A target mean nearest-neighbour distance of 2.5912 Å for Al2Ru (Fddd), within 0.0020 Å, is approached by varying the biaxial strain in the (100) plane, with each run computed using rev-vdW-DF2 in CP2K 2026.2. Calculations were restricted to -1, -0.5, 0, +0.5 and +1 %.

The first run, at 0 %, gives 2.5808 Å. The current value was too low. Given that stretching a crystal usually moves its atoms apart, a run at +0.5 % was carried out, and 2.5901 Å was found. The result falls within the tolerance, and the search was terminated at this point.